This page records a search for the share of Ge replaced by Si that brings the Debye temperature of NbCoGe (half-Heusler) to 498.19 K (tolerance 4.00 K), using HSE06 in VASP. The only settings available for runs are 0, 25, 50, 75 and 100 %.

First run: 100 %, result 576.71 K. The next run uses 75 % and gives 555.96 K. I chose it because the first run, made at the extreme setting, gave a result that was too high, so only settings on one side were left. By a straight line through the two latest results the target lies at about 5 %. At 0 %, the closest available, I get 499.74 K. That is close enough to 498.19 K, so I ended the search here.